This section determines the biaxial strain in the (100) plane at which the minimum direct gap of SnSiO4 (Cmmm) equals 2.825 eV to within 0.030 eV, using PBE calculations in FLEUR MaX-R8.1. All values refer to crystal structures that had been relaxed with PBEsol in an earlier step. The set of settings at which runs are possible is limited to -4.5, -3, -1.5 and 0 %.

Starting at 0 %, the calculation returns 2.145 eV.

The search began at an extreme of the available settings. The value obtained there was too low, which leaves only settings on one side. Of these, −3 % is taken next and gives 2.610 eV.

Linear estimation from the last two results places the target near −4.4 %. The closest setting available is −4.5 %, where the value is 2.836 eV.

The result is within the tolerance, so the search is complete after three runs.